Search for a target minimum direct gap among crystals that contain magnesium

The minimum direct gap of 12 crystals that contain magnesium is calculated one candidate after another with PBEsol in Quantum ESPRESSO 7.5, until one is within 0.09 eV of 2.61 eV.

For each candidate, the formation energy is already known from earlier calculations and is shown in the table.

| candidate | formation energy (eV/atom) |
|---|---|
| MgZrInIr (F-43m) | −0.50 |
| MgTaNbO6 (P4_2nm) | −2.86 |
| MgScGa3CdO8 (R3m) | −2.23 |
| Mg2HfTiO6 (Fm-3m) | −2.64 |
| Mg2SeS (P-4m2) | −1.31 |
| Mg2Sn2SeS3 (Cm) | −0.88 |
| Mg6Sb3As (R-3m) | −0.29 |
| Mg2CrSeO8 (Amm2) | −1.85 |
| MgCd4Te2Se3 (R3m) | −0.58 |
| Mg3TeSeS (P3m1) | −1.11 |
| MgSe (rock salt) | −1.26 |
| MgTe (zinc blende) | −0.82 |

The choice was guided by earlier results for crystals that contain magnesium, in which a higher formation energy mostly comes with a smaller minimum direct gap. The first calculation is for Mg2HfTiO6 and gives 1.25 eV. The value is below the target, and MgTaNbO6, with a lower formation energy of −2.86 eV/atom, is tried next. It gives 2.58 eV. With this result the search is complete: this crystal is the one required.